I looked for a crystal among 13 crystals that contain nitrogen whose band gap is 1.20 eV to within 0.20 eV, computing one at a time with RPBE in GPAW 26.7.0. Relaxation was done separately, with PBEsol. For all candidates the mean atomic mass is known already:

```
candidate         mean atomic mass (u)
AlN (wurtzite)                   20.49
CsSeCN (Pnma)                    59.47
NbN (WC type)                    53.46
HfWN2 (P-6m2)                    97.59
HfN (NiAs type)                  96.25
HfTiN2 (P4/mmm)                  63.59
GaAlN2 (R-3m)                    31.18
AlGaInN3 (P2_1)                  42.26
YAl2Ga4InN8 (Cm)                 40.54
Sc2InN3 (P2_1/m)                 41.13
Ge5SnN8 (Pm)                     42.42
Ga2InN3 (P3m1)                   49.38
ZrVCN (P3m1)                     42.05
```

Among crystals that contain nitrogen, those with a higher mean atomic mass have mostly had a smaller band gap in earlier results. That guides which candidate to try.

First up: ZrVCN, giving 0.00 eV.

As the value fell short of the target, AlN, whose mean atomic mass is lower at 20.49 u, was calculated next and gave 4.15 eV.

By a linear estimate the target needs a mean atomic mass of about 35.82 u. I ran GaAlN2 (31.18 u), the nearest remaining, and got 2.40 eV.

Linear estimate: the target sits at a mean atomic mass near 38.51 u. Of the remaining candidates, YAl2Ga4InN8 (40.54 u) is closest, giving 1.76 eV.

Too high. A higher mean atomic mass should help, so Sc2InN3 (41.13 u) comes next and yields 1.32 eV.

So this one matches 1.20 eV, and the search ends here.